One of 13 crystals that contain fluorine is wanted whose Debye temperature is 164 K within 10 K. The Debye temperature comes from PET-OMat-S+D3(BJ) runs in UPET, one crystal per run.

Already available for every candidate is its mean atomic mass:

| candidate | mean atomic mass (u) |
|---|---|
| K4MgNi3F12 (Im-3m) | 29 |
| K2GaAgF6 (Fm-3m) | 37 |
| K2MgSnF6 (C2/m) | 34 |
| Li2TiF6 (P4_2/mnm) | 20 |
| K2InAgF6 (Fm-3m) | 41 |
| CsF (zinc blende) | 76 |
| K2MgFeF6 (C2/m) | 27 |
| Li2MnF6 (P4_2/mnm) | 20 |
| GaF3 (R-3c) | 32 |
| RbKMn2F6 (Fm-3m) | 35 |
| KMnF3 (cubic perovskite) | 30 |
| AlF3 (R-3c) | 21 |
| InF3 (R-3c) | 43 |

Guide for the choice: in earlier results for crystals that contain fluorine, the Debye temperature was mostly lower where the mean atomic mass was higher. We start with Li2TiF6 and obtain 490 K. The result is above the target. We move to a higher mean atomic mass and take InF3 (43 u), which gives 281 K. Too high, so next comes a crystal with a higher mean atomic mass: CsF (zinc blende), at 76 u. It gives 78 K. No crystal was found. Judging by the results and the search rule, the mean atomic mass should lie between 43 u and 76 u, yet every remaining candidate falls outside this interval. Closest was CsF (zinc blende), with 78 K.